We looked for the pressure that brings the mean nearest-neighbour distance of HgO (rock salt) to 2.3661 Å (tolerance 0.0040 Å), calculating with PBEsol in VASP 6.6.1. Calculations can only be run at the following settings: 0, 4, 8, 12 and 16 GPa.

At 0 GPa the result is 2.4239 Å. The value so far is too high. Since pressure usually brings the atoms closer together, the next run uses 8 GPa, which gives 2.3823 Å. From the last two runs, a linear estimate gives roughly 11.1 GPa. The run at 12 GPa, the closest available, yields 2.3651 Å. That is within the tolerance of the target, so the search stops here.